Dependence of the density of YSc2InN4 (P2/m) on biaxial strain in the (001) plane

The aim was to find the biaxial strain in the (001) plane that brings the density of YSc2InN4 (P2/m) to 5.819 g/cm³, within 0.020 g/cm³. The calculations used PET-OMAD-S in UPET 0.3.1. The calculations are limited to 0, +1.2, +2.4 and +3.6 %.

At 0 %, the first calculation gave 5.914 g/cm³. So far the result is too high. It is known that stretching a crystal usually lowers its density. The search therefore moves to +2.4 %. There the value is 5.713 g/cm³. Drawing a straight line through the last two results gives about +1.1 % for the target. The closest setting available, +1.2 %, gave 5.814 g/cm³. This lies within the tolerance of the target value. No further runs are needed.